## Search among crystals that contain barium for a target formation energy

Among 9 crystals that contain barium, I searched for one with a formation energy within 0.100 eV/atom of -0.877 eV/atom, calculating the candidates one at a time with LDA in GPAW.

I start from the mean nearest-neighbour distances obtained in earlier calculations, which the table below gives for each candidate.

| candidate | structure | mean nearest-neighbour distance (Å) |
|---|---|---|
| BaCaHf2O6 | Amm2 | 2.13 |
| BaW2PbO8 | I-4 | 1.91 |
| Ba2TaAlO6 | Fm-3m | 2.12 |
| Ba2InSbO6 | P4/mmm | 2.16 |
| BaPd2P2 | I4/mmm | 2.58 |
| BaSrZr2O6 | P4/mmm | 2.22 |
| BaAlGeH | P3m1 | 2.14 |
| Ba2Hg | I4/mmm | 3.46 |
| Ba2AgAuBi2 | P-6m2 | 3.06 |

I relied on a trend seen in earlier results for crystals that contain barium: where the mean nearest-neighbour distance is larger, the formation energy is mostly higher as well.

1. A first run for Ba2Hg gives -0.429 eV/atom.
2. Too high, so I looked for a smaller mean nearest-neighbour distance and took Ba2AgAuBi2 (3.06 Å). The result is -0.756 eV/atom.
3. That is too high, so I turned next to a crystal with a smaller mean nearest-neighbour distance: BaPd2P2, whose mean nearest-neighbour distance is 2.58 Å. It gives -0.816 eV/atom.

This crystal is the one I was looking for.